PBEsol calculations in VASP are used to find the biaxial strain in the (001) plane at which Mn3Co3Sn2 (P-4m2) has a mean nearest-neighbour distance of 2.613 Å, to within 0.003 Å. Runs are limited to -2.4, -1.6, -0.8 and 0 %.

Initial setting 0 % gives 2.634 Å. The value so far is too high. Since stretching a crystal usually moves its atoms apart, the next setting is -1.6 %, which gives 2.592 Å. On a straight line through the last two runs, the target falls at about -0.80 %. The run at -0.8 %, closest to that, gives 2.613 Å. This is within the tolerance, so the search ends.